A crystal with the wanted static permittivity among crystals that contain bromine

Using PBEsol in Quantum ESPRESSO, we calculate the static permittivity of 11 crystals that contain bromine one by one until one reaches 13.56 within 0.50.

Known band gap of the candidates, from earlier calculations:

| candidate | structure | band gap (eV) |
|---|---|---|
| LiBr | zinc blende | 4.86 |
| RbBr | CsCl type | 4.08 |
| RbBr | zinc blende | 4.16 |
| Ba2BrClF2 | P4mm | 4.97 |
| PbBrF | P4/nmm | 2.46 |
| RbNa3Br4 | Pm-3m | 3.66 |
| CsK3Br4 | Pm-3m | 4.02 |
| Li3AgBr4 | Pm-3m | 1.02 |
| Cs2IBr | Heusler | 4.13 |
| Rb4BrCl3 | Pm-3m | 4.66 |
| CaH12Br2O6 | P321 | 4.15 |

The choice is guided by earlier results for crystals that contain bromine: there, a larger band gap mostly means a lower static permittivity.

1. We start with Ba2BrClF2. Its static permittivity comes out as 9.10.
2. The result is below the target, so the next candidate has a smaller band gap. Rb4BrCl3, at 4.66 eV, gives 5.62.
3. Rb4BrCl3 breaks the rule of thumb, moving the result away from the target. So band gap is not all that counts, and the search goes on. Since the value is too low, we pick CsK3Br4, whose band gap is smaller at 4.02 eV. The result is 6.58.
4. This is too low, so next is a crystal with a smaller band gap: RbNa3Br4, with 3.66 eV. It gives 13.21.

With the target, 13.56, met, this is the crystal sought. The search ends after four runs.